Among 11 crystals that contain aluminium, we are looking for one whose formation energy is -0.749 eV/atom, to within 0.020 eV/atom. Each candidate is calculated in turn with PET-OMAD-S in UPET. Earlier calculations give us a starting point: the mean nearest-neighbour distance of each candidate, shown in the table below.

| candidate | structure | mean nearest-neighbour distance (Å) |
|---|---|---|
| Al4Ga3InAs2P6 | Cm | 2.383 |
| TaNbAl6 | P4/mmm | 2.706 |
| Al4SbAs3 | Cm | 2.480 |
| Al3InAs2P2 | P-4m2 | 2.433 |
| Al2GaAs2P | I-4m2 | 2.417 |
| Y2AlIn3N6 | Cm | 2.187 |
| TiAlRuW | F-43m | 2.677 |
| Al2InAs2P | Imm2 | 2.424 |
| Ti2AlB6 | R-3m | 1.935 |
| Al3SbAs2 | P3m1 | 2.491 |
| Zr4Al2CN | P-3m1 | 2.440 |

When choosing among crystals that contain aluminium, it helps that a larger mean nearest-neighbour distance has mostly gone with a higher formation energy in earlier results for such crystals. We let this guide the search.

Starting with Al3SbAs2, we find a formation energy of -0.297 eV/atom. That is too high, so next we take a crystal with a smaller mean nearest-neighbour distance: Y2AlIn3N6, whose mean nearest-neighbour distance is 2.187 Å. It gives -0.673 eV/atom. The value lies above the target, so we turn to Ti2AlB6, whose mean nearest-neighbour distance of 1.935 Å is smaller. It comes out at -0.754 eV/atom. That makes this crystal the one we wanted, and the search is done.